LDA calculations in CP2K 2026.2, done one candidate at a time, are used to find which of 8 films with (100) faces that contain tin has an electron affinity within 0.04 eV of 3.40 eV.

The band gap of each candidate is known from earlier calculations and is listed in the table below.

```
candidate       crystal structure                     film  band gap (eV)
Si2Ge2SnC(100)               Imm2                    3.6 Å           0.93
MgGe3SnO8(100)                  –  10 Å, Sn at the surface           3.40
SnPb2S3(100)                 Immm                    8.3 Å           0.87
SnSiO4(100)                Pmn2_1                    7.4 Å           0.54
GeSnTe2(100)                    –  12 Å, Sn at the surface           0.27
Sn2SeS(100)                Pmn2_1                    8.2 Å           0.85
GeSn(100)                    Pmma         10.8 Å, H-capped           0.59
Si3Sn(100)                   Pmma          4.0 Å, H-capped           1.42
```

Among films with (100) faces that contain tin, a larger band gap has mostly gone with a smaller electron affinity in earlier results. This guides which candidate to try next.

We start with MgGe3SnO8(100), which gives 2.99 eV. This is too low, so we move to a crystal with a smaller band gap: Si3Sn(100), with 1.42 eV. It gives 3.42 eV. This crystal meets the target within the tolerance, and no further candidates need to be checked.